We have 13 crystals that contain tin and want one whose band gap is 0.5 eV, give or take 0.1 eV. The band gap is calculated with Quantum ESPRESSO at the PBE level, one crystal at a time. For every candidate we already know the mean atomic mass, as shown in the following table.

| candidate | structure | mean atomic mass (u) |
|---|---|---|
| SnSiO4 | Ima2 | 35.1 |
| SnGeSiC | P3m1 | 57.9 |
| PdSnSe | P2_13 | 101.4 |
| La2BeSnO6 | R-3 | 50.2 |
| La2SnS2N2 | P-6m2 | 69.8 |
| Mg2SiSn2O8 | C2/m | 34.0 |
| LiCu3Sn2 | P-3m1 | 72.5 |
| SnPb2S4 | Ama2 | 94.5 |
| Si2GeSn3 | Imm2 | 80.8 |
| SnPbTeS | Cm | 121.4 |
| SiSn | Cm | 73.4 |
| Cd4SiSnO8 | P2/m | 51.7 |
| SnSiO4 | I-4 | 35.1 |

A helpful pattern from earlier results on crystals that contain tin is that a higher mean atomic mass usually comes with a smaller band gap. We follow it when choosing.

The first candidate is LiCu3Sn2. Its band gap comes out as 0.0 eV. Since the value is too low, we look for a lower mean atomic mass. SnGeSiC has 57.9 u, and its result is 0.0 eV. The result is below the target, so the next candidate should have a lower mean atomic mass. We choose Cd4SiSnO8, with 51.7 u, and get 0.5 eV. This lies within the tolerance, so we have found our crystal after three runs.